Using PBEsol in VASP, we look for the biaxial strain in the (0001) plane at which ScAlN2 (P3m1) reaches an isotopically pure lattice thermal conductivity at 300 K of 58.1 W/(m K), allowing a deviation of 0.8 W/(m K). The calculations can only be run at the following settings: -1.2, 0, +1.2 and +2.4 %.

A first calculation at 0 % yields 68.3 W/(m K). The result is too high, but from one point we cannot yet see the direction. A second run at -1.2 % gives 74.1 W/(m K). Drawing a straight line through the last two results, we expect the target near +2.1 %. We run the closest available setting, +2.4 %, and obtain 58.1 W/(m K). This agrees with the target within the tolerance, which concludes the search.